# How to find the thickness of a film with (001) faces that gives Sr2NF (Fd-3m) a wanted ionisation energy

At which thickness of a film with (001) faces does the ionisation energy of Sr2NF (Fd-3m) reach 2.517 eV, within 0.004 eV? We answer this with calculations using PBEsol in the unnamed plane-wave code. Runs are available at 5.3, 7.9, 10.6 and 13.2 Å and at no other settings.

To begin, we try 13.2 Å. The result is 2.556 eV. The value from the first run, made at the end of the range, is too high. The remaining settings all lie on one side, so 10.6 Å comes next. It yields 2.528 eV.

We are closer but not there yet. A run further on, at 7.9 Å, gives 2.517 eV. That is within the tolerance, and no further runs are needed.